**Setting the volume per atom of Si3Ge2SnN8 (C2) through the choice of biaxial strain in the (001) plane**

We seek the biaxial strain in the (001) plane at which the volume per atom of Si3Ge2SnN8 (C2) reaches 11.453 Å³ within 0.030 Å³, using calculations with SevenNet-l3i5 in SevenNet 0.13.0. Runs exist for -2, -1, 0, +1 and +2 % and for no other setting.

The calculation at -1 % comes first and gives 11.175 Å³.

0 % is chosen next because the value is too low and stretching a crystal usually gives it more volume. It gives 11.324 Å³.

A linear estimate from the last two runs puts the target at about +0.9 %. The nearest setting available is +1 %, which gives 11.473 Å³.

The target of 11.453 Å³ is thus met within tolerance, after three runs.

All runs described above are listed below in the order in which they were performed.

```
strain (%)  volume per atom (Å³)
-1                        11.175
0                         11.324
1                         11.473
```